## Selecting from crystals of space group Cm that contain oxygen by density

The task is to find, among 12 crystals of space group Cm that contain oxygen, a crystal whose density is 5.46 g/cm³, to within 0.07 g/cm³. Each candidate is calculated in turn with r2SCAN in the unnamed code. We start from the mean atomic mass, which is known for all candidates. It is listed here:

| candidate | mean atomic mass (u) |
|---|---|
| Ca3NbVO8 | 30 |
| MnZn5O6 | 40 |
| Zn5CuO6 | 41 |
| PbSb2S3O3 | 66 |
| NbIn2SbO8 | 48 |
| NbAl2SbO8 | 33 |
| Li4Co3OF8 | 23 |
| NbVO5 | 32 |
| Ta3NbO8 | 64 |
| HfMoO5 | 51 |
| NbGa2SbO8 | 40 |
| Ti2WMoO8 | 42 |

Earlier results for crystals of space group Cm that contain oxygen show that those with a higher mean atomic mass mostly have a higher density, and this guides the choice of candidates.

The search starts with Ti2WMoO8, which gives 5.71 g/cm³. Too high. MnZn5O6, with a lower mean atomic mass of 40 u, comes next. It yields 5.49 g/cm³. This crystal therefore meets the target, and the search stops after two runs.